The target is a mean nearest-neighbour distance of 2.473 Å for V12AlSn3 (Pmmm), within 0.001 Å. The corresponding biaxial strain in the (100) plane is located by a sequence of PBE calculations in VASP 6.6.1. Within the present scheme, calculations are possible exclusively at 0, +0.75, +1.5 and +2.25 %.

At 0 %, the first calculation yields 2.481 Å.

The search began at an extreme of the available settings. The value obtained there was too high, which leaves only settings on one side. Of these, +1.5 % is taken next and gives 2.465 Å.

The straight line through the two most recent results meets the target at roughly +0.75 %. At +0.75 %, the nearest setting that can be used, the calculation gives 2.474 Å.

The target, 2.473 Å, is thus reached within the tolerance after three runs.